Which of 11 crystals that contain lanthanum has an elastic constant C33 of 66.73 GPa, within 7.00 GPa? To find out, I calculated the elastic constant C33 of the candidates one at a time with MACE-MPA-0 in MACE. From earlier calculations, the formation energy of every candidate is already known. The values are as follows.

```
candidate          formation energy (eV/atom)
LaFe2As2 (I4/mmm)                       −0.67
LaNdO3 (P3m1)                           −3.55
LaYBe3As4 (P-6m2)                       −0.57
La2CuSi (P4/mmm)                        −0.34
Ba2LaRuO6 (R-3)                         −2.52
LaAgBiSb (P4/nmm)                       −0.71
LaLuAl2O6 (P-3m1)                       −3.33
LaSc2InO6 (R3)                          −3.04
La2ScAlO6 (R-3)                         −3.56
LaCu2PS2 (I4/mmm)                       −0.49
La2TiPbO6 (R-3)                         −2.96
```

To choose the next candidate, I relied on earlier results for crystals that contain lanthanum: those with a higher formation energy mostly show a lower elastic constant C33.

I began with LaSc2InO6, whose elastic constant C33 came out as 171.76 GPa.

Since this exceeds the target, I turned to a crystal with a higher formation energy, namely LaAgBiSb (−0.71 eV/atom), and obtained 71.09 GPa.

That result identifies the crystal I was looking for, and no further candidates were examined.